This section finds, by r2SCAN calculations in VASP, the strain along [110] under uniaxial stress at which the transverse strain of TiN (rock salt) comes within 0.02 % of 0.12 %. Calculations are available only at -1, -0.5, +0.5 and +1 %.

At +1 %, the calculation yields −0.24 %. It is known that a crystal that is stretched in one direction usually shrinks across it. As the value so far is too low, the search continued with +0.5 %. The result was −0.12 %. The straight line through the previous two results meets the target at roughly −0.50 %, so the next run is at −0.5 %, the closest setting available. It gives 0.12 %. This satisfies the tolerance for the target value 0.12 %, and the search ends after three runs.